At which share of I replaced by Br does the longitudinal speed of sound of CsI (rock salt) reach 2.04 km/s, to within 0.01 km/s? Calculations with PBEsol in GPAW can answer that. The search is confined to 0, 25, 50, 75 and 100 %, as these are the only settings at which runs can be made.

The search opens at 100 %, with a result of 2.31 km/s.

With the first run at a limit of the range and its value too high, the remaining candidates all lie on one side. Trying 50 % next gives 2.16 km/s.

Drawing a straight line through the last two results points to roughly 10 %. The closest setting on offer, 0 %, yields 2.04 km/s.

That is within the tolerance, so the search ends after three runs.

For reference, the following table collects each run from the account above, in the order it was done.

```
share replaced (%)  longitudinal speed of sound (km/s)
100                                               2.31
50                                                2.16
0                                                 2.04
```